This section looks for a crystal among 10 point defects in crystals that contain tantalum whose change in volume per atom is 1.0 %, give or take 0.2 %. Candidates are calculated one by one with r2SCAN+D3(BJ)-ATM in the unnamed plane-wave code. Each candidate's distance to the site's neighbours has been calculated before, and the values are gathered here.

\begin{tabular}{lrrr}
\hline
candidate & crystal structure & defect & mean distance to neighbours (Å) \\
\hline
HfTaC2 & R-3m & B-doped, cell of 28 atoms & 2.2886 \\
LaTaO4 & Cmc2\_1 & Sn-doped, cell of 24 atoms & 2.0465 \\
Hf3TaNb2N6 & P3m1 & 16.7\% S & 2.5801 \\
LiTaO3 & R3c & 12.5\% Ga & 1.9681 \\
Ca2Ta2O7 & Fd-3m & P-doped, cell of 44 atoms & 2.3701 \\
YTaO4 & P2/c & Sr-doped, cell of 24 atoms & 2.5002 \\
TaVO5 & P2\_1/m & 5\% N & 1.6617 \\
TaWMoS6 & P3m1 & Te-doped, cell of 36 atoms & 2.7091 \\
TaAs & I4\_1md & V-doped, cell of 36 atoms & 2.5514 \\
K2TaNbO6 & P4/mmm & W-doped, cell of 40 atoms & 1.9387 \\
\hline
\end{tabular}

Looking at earlier results for point defects in crystals that contain tantalum, a larger distance to the site's neighbours usually comes with a larger change in volume per atom. The search makes use of this.

Starting with LiTaO3 with 12.5% Ga, the calculation gives -0.3 %.

Since the result is below the target, the next candidate should have a larger distance to the site's neighbours. We pick Sn-doped LaTaO4 (2.0465 Å), which gives -0.1 %.

From a linear estimate based on the last two results, the target lies at a distance to the site's neighbours of about 2.4777 Å. Among those left, Sr-doped YTaO4 is nearest (2.5002 Å) and gives 3.2 %.

A straight line through the last two results puts the target at a distance to the site's neighbours of about 2.1977 Å. Of the remaining candidates, B-doped HfTaC2 (2.2886 Å) comes closest, and it gives 0.7 %.

The last two results, joined by a straight line, suggest a distance to the site's neighbours of about 2.3140 Å. The closest remaining match is P-doped Ca2Ta2O7, with 2.3701 Å, giving 3.1 %.

The search ended without a match. Going by the results so far and the rule that guided the search, the wanted crystal should have a distance to the site's neighbours between 2.2886 Å and 2.3701 Å, but none of the untried candidates falls in that range. The closest result was that of B-doped HfTaC2, at 0.7 %.